Calculations with HISS in the unnamed code were used to determine the biaxial strain in the (10-10) plane at which LiNbO2 (P6_3/mmc) attains a strain normal to the plane of 0.79 %, within 0.07 %. Within this study, runs can be made at -2, -1, +1 and +2 % and at no other setting.

Our initial setting of +2 % gives -0.69 %.

At this stage the result was too low. It is known that a crystal that is stretched in a plane usually gets thinner across it, so +1 % was chosen next, giving -0.35 %.

From a straight line through the two most recent points, the target lies at roughly -2.4 %. At -2 %, the closest setting available, we obtain 0.77 %.

This lies within the tolerance, and the search for 0.79 % ended after three runs.